Among 11 crystals of space group Pmn2_1 that contain oxygen, which one has a minimum direct gap of 3.39 eV, within 0.09 eV? To answer this, we calculate the minimum direct gap with LDA in GPAW 26.7.0, one candidate after another. Before these calculations, all structures were relaxed with PBEsol. The table gives the mean atomic mass of each candidate. These values are known in advance.

| candidate | mean atomic mass (u) |
|---|---|
| AlHO2 | 15.00 |
| GeSnO4 | 42.56 |
| AlGaO3 | 28.94 |
| Li3BiO4 | 36.72 |
| CdSO4 | 34.74 |
| Li3SbO4 | 25.82 |
| InHO2 | 36.96 |
| CdTeO4 | 50.67 |
| CdSeO4 | 42.56 |
| GaHO2 | 25.68 |
| MgZnO2 | 30.42 |

Among crystals of space group Pmn2_1 that contain oxygen, a higher mean atomic mass mostly goes with a smaller minimum direct gap. We use this to guide the search.

The starting candidate is AlGaO3. The value obtained is 2.47 eV.

The result lies below the target. We therefore turn to a crystal with a lower mean atomic mass: GaHO2, at 25.68 u. Its value is 3.31 eV.

This is the crystal we were looking for.